### Determination of the pressure that yields a target change in volume per atom in BiFeO3 (R3c)

For BiFeO3 (R3c), the pressure is sought at which the change in volume per atom comes to −4.222 %, with a tolerance of 0.200 %. The runs are PBEsol+U calculations performed in SIESTA 5.4.2. The available runs are restricted to 1.5, 3, 4.5 and 6 GPa, and no intermediate settings can be computed.

Starting at 4.5 GPa, the calculation returns −3.276 %.

As the result is too high and its dependence on the setting is not yet known, a second run follows at 3 GPa, which yields −2.262 %.

A straight line through the last two runs reaches the target at about 5.9 GPa. The nearest available setting, 6 GPa, gives −4.218 %.

The target is reached at 6 GPa, where the value is −4.218 %. In total, three runs were required.